Calculations with r2SCAN+D3(BJ) in VASP 6.6.1 are used to locate the number of layers at which the minimum direct gap of B4PN3 (R-3m) reaches 3.421 eV to within 0.030 eV. Runs are limited to 1, 2, 3 and 5 layers, and no intermediate settings are available.

At 5 layers, the starting point, the result is 3.312 eV.

A value that is too low at the outermost setting leaves only one direction for the search. The next run therefore used 2 layers, and the value obtained was 3.619 eV.

The target lies between the results at 2 layers and 5 layers, so the next run is at 3 layers, between them. It gives 3.437 eV.

The deviation from the target is now within the tolerance. In all, three runs were made.